## Matching a required minimum direct gap within a set of crystals of space group Cm

The search covers 11 crystals of space group Cm and stops at one whose minimum direct gap is 0.464 eV, within 0.080 eV. Calculations use LDA in VASP, one candidate per run. The crystal structures were relaxed beforehand with a different method, PBE. Each candidate's mean atomic mass is available in advance and appears in the table below.

```
candidate   mean atomic mass (u)
Zn2CdO3                     48.5
Zn2CdSe2S                   72.2
Ge2SnTe3                   107.8
TiSiN2O                     24.0
In2SiGeO7                   40.2
Ge3SnTe3Se                  99.8
Ge5Te4S                     90.6
Si7Ge3                      41.4
Al3InO6                     29.2
Ge2TeS                      76.2
HfSiN2O                     50.1
```

The choice of candidate follows a trend from earlier results for crystals of space group Cm: where the mean atomic mass is higher, the minimum direct gap is mostly smaller.

The first candidate is TiSiN2O, with a minimum direct gap of 1.944 eV.

To lower the result, the search moves to a higher mean atomic mass, choosing Zn2CdSe2S (72.2 u). Its result is 0.738 eV.

A straight line through the last two results puts the target at a mean atomic mass of about 83.2 u. Of the remaining candidates, Ge2TeS comes nearest, at 76.2 u, and gives 0.664 eV.

The result lies above the target. Next is Ge5Te4S, whose mean atomic mass of 90.6 u is higher, and the calculation gives 0.630 eV.

Since the value is above the target, a crystal with a higher mean atomic mass is chosen next. This is Ge3SnTe3Se, at 99.8 u, and it gives 0.503 eV.

The result is close enough to the target, and the search stops at this crystal.